The aim is to identify which of 10 crystals that contain nitrogen has a band gap of 1.511 eV, within 0.060 eV. The band gap is calculated for one candidate at a time, using r2SCAN in VASP 6.6.1. For all candidates, the mean nearest-neighbour distance has already been calculated. The values are collected below.

```
candidate,structure,mean nearest-neighbour distance (Å)
Pb2NCl,R-3m,2.72
TiMo3CN3,P3m1,2.15
Al2GaInN4,R3m,1.92
ZrN,rock salt,2.29
Ba3PN,Pm-3m,2.91
Al4AsPN2,I-42m,2.08
HfNbCN,P4/mmm,2.23
LuSc2N3,Immm,2.27
Li3N,P6/mmm,2.01
InSiCN,P3m1,1.90
```

Among crystals that contain nitrogen, a larger mean nearest-neighbour distance has mostly been found together with a smaller band gap in earlier results, and the search is directed accordingly.

The first calculation is carried out for ZrN and yields a band gap of 0.000 eV. As the result is too low, a candidate with a smaller mean nearest-neighbour distance is taken next. For InSiCN (1.90 Å), the calculation gives 1.930 eV. On a linear estimate from the last two results, the target corresponds to a mean nearest-neighbour distance of about 1.98 Å. The candidate nearest to this is Li3N, at 2.01 Å, and the calculation gives 1.529 eV. With this result the search is complete after three runs. The crystal matches 1.511 eV within the tolerance.